Searching crystals of two elements for a wanted band gap

Among 9 crystals of two elements, the aim is one with a band gap of 4.642 eV, within 0.300 eV. Candidates are calculated one after another with r2SCAN in Quantum ESPRESSO 7.5. Before these calculations, the structures were relaxed with PBEsol, a different method.

The candidates and their known mean atomic masses are as follows.

```
candidate     structure  mean atomic mass (u)
Rb2S       antifluorite                 67.67
TaC           rock salt                 96.48
BeO           rock salt                 12.51
Mn3N              P-6m2                 44.71
LiCl          rock salt                 21.20
MgO           rock salt                 20.15
CaO           rock salt                 28.04
BaSi2              Pnma                 64.50
MoSi2          fluorite                 50.71
```

Earlier results for crystals of two elements point to a rule that holds for most of them: a higher mean atomic mass goes with a smaller band gap. The candidates were picked on that basis.

1. The search begins with BeO, whose band gap is 9.316 eV.
2. Too high. I moved to a higher mean atomic mass with MoSi2 (50.71 u), which gives 0.000 eV.
3. A linear estimate through the last two results puts the mean atomic mass at about 31.68 u. The nearest remaining crystal, CaO at 28.04 u, gives 4.261 eV.
4. A straight line through the last two results puts the target at a mean atomic mass of about 26.01 u. Of those left, LiCl comes nearest (21.20 u), and it gives 7.393 eV.

After four runs, I have stopped the search with nothing found. The results and the search rule put the mean atomic mass of the wanted crystal between 21.20 u and 28.04 u, with 4.642 eV as the aim, but no candidate left untried lies in that interval. The closest was CaO, with 4.261 eV.